### Tuning the uniaxial stress of BaNi2As2 (I4/mmm) by strain along [110] under uniaxial stress

At which strain along [110] under uniaxial stress does BaNi2As2 (I4/mmm) reach a uniaxial stress of 0.977 GPa, within 0.100 GPa? We answer this with MACE-MPA-0 calculations in MACE 0.3.16. We can run at -2.4, -1.2, +1.2 and +2.4 % only.

The first run, at -1.2 %, gives -0.516 GPa.

Next comes +1.2 %, chosen because more stretching needs more tensile stress and the value so far is too low. This run gives 0.485 GPa.

Linearly, the last two runs point to about +2.4 %. Running at +2.4 %, the nearest available, yields 0.973 GPa.

This lies within the tolerance of the target, so the search ends after three runs.